To find the thickness of a film with (10-10) faces at which AlAs (wurtzite) has a surface energy of 0.685 J/m² within 0.005 J/m², runs at several settings are calculated with LDA in VASP. Calculations are available only at 3.4, 6.9, 10.3 and 13.8 Å.

A first run at 13.8 Å yields 0.791 J/m². At the first setting, which lies at the edge of the range, the value was too high. The search continues on the only side left, with 6.9 Å, and the result is 0.778 J/m². That moved toward the target without reaching it. The next run goes further, to 3.4 Å, and gives 0.684 J/m². That is close enough to the target of 0.685 J/m², and the search stops here.